Calculations with rev-vdW-DF2 in CP2K are carried out on 13 crystals that contain palladium, one at a time, to find one with a density of 11.13 g/cm³, within 0.20 g/cm³. For all candidates, the mean atomic mass is available in advance. The values are as follows.

| candidate | structure | mean atomic mass (u) |
|---|---|---|
| Al3Pd2 | P-3m1 | 59 |
| Ti4PdPt3Ge4 | P-43m | 98 |
| LiPd2Sn | Heusler | 85 |
| Zr2ZnPd | Heusler | 89 |
| NbPdW2Si5 | Cm | 79 |
| LiMgPd2 | Heusler | 61 |
| SrPd2Si2 | I4/mmm | 71 |
| PdPt3Si3Ge | Pm | 106 |
| CsRbPdBr5F | Imm2 | 83 |
| PdWSeS3 | P3m1 | 78 |
| GaPd2 | P-62m | 94 |
| ScInPd2 | Heusler | 93 |
| InAu2PdSn4 | P2/m | 136 |

In earlier results for crystals that contain palladium, those with a higher mean atomic mass have mostly shown a higher density. The search makes use of this relation when selecting candidates. Starting with Zr2ZnPd, the result obtained is 7.86 g/cm³. Since the result falls short of the target, the next candidate should have a higher mean atomic mass. PdPt3Si3Ge, at 106 u, is selected and yields 11.21 g/cm³. This is the crystal that was sought, and the search concludes here.